At which biaxial strain in the (100) plane does the mean nearest-neighbour distance of Al2Cu (I4/mcm) reach 2.5266 Å, within 0.0020 Å? Calculations with SevenNet-0 in SevenNet 0.13.0 answer this. Sampling is restricted to -2.4, -1.2, 0, +1.2 and +2.4 %, with nothing in between.

A first calculation at -2.4 % returns 2.5042 Å. The value so far is too low. Since stretching a crystal usually moves its atoms apart, the next run moves to -1.2 %, which gives 2.5164 Å. Drawing a straight line through the last two points puts the target near -0.2 %, so 0 % comes next and gives 2.5278 Å. The target of 2.5266 Å is met within the tolerance, and the search is complete after three runs.

All runs described above are listed below in the order in which they were made.

```
strain (%)	mean nearest-neighbour distance (Å)
-2.4	2.5042
-1.2	2.5164
0	2.5278
```